The aim here is to find the pressure for which Ga2B2AsN3 (Pmm2) has a mean nearest-neighbour distance of 1.725 Å, to within 0.001 Å. Calculations were carried out with VASP at the rVV10 level. Runs are available at 0, 1, 2, 3 and 4 GPa and at no other settings.

The initial setting of 0 GPa results in 1.730 Å.

Given that pressure usually brings the atoms closer together, and that the value found so far is too high, the search continues at 2 GPa. The result there is 1.725 Å.

As this falls within the tolerance, the search stops, having taken two runs in total.